The task is to find the strain along [110] under uniaxial stress at which the uniaxial stress of CdTe (zinc blende) reaches -1.1 GPa, within 0.1 GPa. This is determined by calculations with r2SCAN in GPAW 26.7.0. Settings other than -2.4, -1.2, +1.2 and +2.4 % cannot be run.

A first calculation at +2.4 % yields 0.9 GPa. The last value is too high. Because more stretching needs more tensile stress, the search moves to +1.2 %. The result there is 0.5 GPa.

A straight line through the last two runs reaches the target at about -3.6 %. The nearest available setting is -2.4 %, which gives -1.0 GPa. This meets the target of -1.1 GPa within the tolerance, and the search stops here.